Selecting among crystals that contain tungsten by mean nearest-neighbour distance

We search 12 crystals that contain tungsten for one with a mean nearest-neighbour distance of 2.4027 Å. A deviation of up to 0.0100 Å is accepted. Each candidate is calculated in turn with PBE+D3(BJ) in VASP 6.6.1.

The mean atomic mass of all candidates is already available. It is listed below.

```
candidate	structure	mean atomic mass (u)
W3SnTe5Se3	Pm	128.76
Ta2WMoSe8	Pmm2	106.12
ReWSe2S2	P-3m1	98.69
VW3Te4S4	P3m1	103.43
WSeS	P3m1	98.29
NbW3Se3S5	Pm	86.80
Ti2ReWS8	P3m1	60.19
W2MoTeS5	Cm	83.50
WAsI	P-6m2	128.55
W3MoS8	R3m	75.33
V2WMoS8	P3m1	53.18
W4Se5S3	P3m1	102.20
```

Earlier results for crystals that contain tungsten help here. In them, mean atomic mass and mean nearest-neighbour distance mostly increase together. The choice of candidate follows from this. The first crystal tried is V2WMoS8. The result is 2.3710 Å. Since the result is too low, the next candidate has a higher mean atomic mass. It is Ti2ReWS8, whose mean atomic mass is 60.19 u. The calculation gives 2.4059 Å. This value is close enough to 2.4027 Å. The search is complete after two runs.